**Setting the mean nearest-neighbour distance of HfSn3O8 (Pmmm) through the biaxial strain in the (010) plane**

Runs with PBEsol in VASP 6.6.1 are to find the biaxial strain in the (010) plane at which the mean nearest-neighbour distance of HfSn3O8 (Pmmm) is 2.090 Å, within 0.001 Å. Settings other than 0, +1.5, +3 and +4.5 % cannot be run.

The first setting, 0 %, gives 2.071 Å. The value is too low. Since stretching a crystal usually moves its atoms apart, the next setting is +3 %, which gives 2.090 Å. That meets the target of 2.090 Å within tolerance after two runs. Search complete.